Finding the share of Pt replaced by Pd at which Pt (fcc) reaches a target mean nearest-neighbour distance

The question is at which share of Pt replaced by Pd the mean nearest-neighbour distance of Pt (fcc) reaches 2.7964 Å, within 0.0010 Å. This can be answered with calculations using PBE in Quantum ESPRESSO 7.5. Runs can be set up at 0, 25, 50, 75 and 100 %, but not at any setting other than these.

Starting at 25 %, the calculation gives 2.7990 Å. Too high so far. To see which way the value moves, a second run at 75 % is needed, and it gives 2.7909 Å.

The linear estimate from the last two runs is about 41 %. The nearest setting I can use is 50 %, and it gives 2.7932 Å. No setting hits the target. The target of 2.7964 Å lies between the results for 25 % and 50 %, which are neighbouring settings, but neither result is within tolerance. The closest is 25 %, with 2.7990 Å. A straight line between the two results reaches the target at about 36 %.

To keep track, this table collects each run mentioned above in chronological order.

| share replaced (%) | mean nearest-neighbour distance (Å) |
|---|---|
| 25 | 2.7990 |
| 75 | 2.7909 |
| 50 | 2.7932 |